The question is which of 12 crystals of space group Pm has a band gap of 3.688 eV, within 0.200 eV. We calculate the band gap with r2SCANh in VASP 6.6.1, one candidate at a time. We did not relax the structures with the same method. They had been relaxed with PBEsol before these calculations. To guide the choice, the table gives the mean atomic mass of every candidate, which we already have.

```
candidate        mean atomic mass (u)
Ge2SeSO6                         35.2
Ga3AlAs4                         67.0
ScInN2                           46.9
SbAs3                            86.6
ScAlGa2N4                        33.4
ScAlIn2N4                        44.7
Mg3Zn4CdO8                       35.9
Pb2SeSO6                         62.1
ZrTi2Pb3O9                       63.5
ScAlGaInN4                       39.1
Mg6Cd2Hg2TeSeS8                  61.7
SiGe6Sn                          72.8
```

Within crystals of space group Pm, earlier results link a higher mean atomic mass to a smaller band gap in most cases. This relation shapes the choice of candidates.

1. We started with SbAs3, which gives 0.000 eV.
2. This falls short of the target. A candidate with a lower mean atomic mass is needed, and ScAlGaInN4, with a mean atomic mass of 39.1 u, gives 2.913 eV.
3. Since the value is too low, we picked Ge2SeSO6, which has a lower mean atomic mass of 35.2 u. The result is 3.785 eV.

This crystal meets the target within the tolerance, so no further candidates were needed after three runs.